To settle which biaxial strain in the (0001) plane yields a volume per atom of 40.3 Å³ for PbI2 (CdI2 type), within 0.1 Å³, a series of SevenNet-l3i5+D3(BJ) calculations was run in SevenNet. Because runs can only be performed at -3.6, -2.4, -1.2 and 0 %, the question comes down to choosing among these settings.

The search begins at 0 %, where the result is 42.0 Å³. So far the result is too high. Physics offers a guide here: stretching a crystal usually gives it more volume. Following that hint, the next run uses -2.4 % and yields 40.9 Å³. A straight line through the last two runs reaches the target at about -3.7 %. The nearest available setting is -3.6 %, which gives 40.3 Å³. This is within the tolerance of the target value, so no further runs are needed.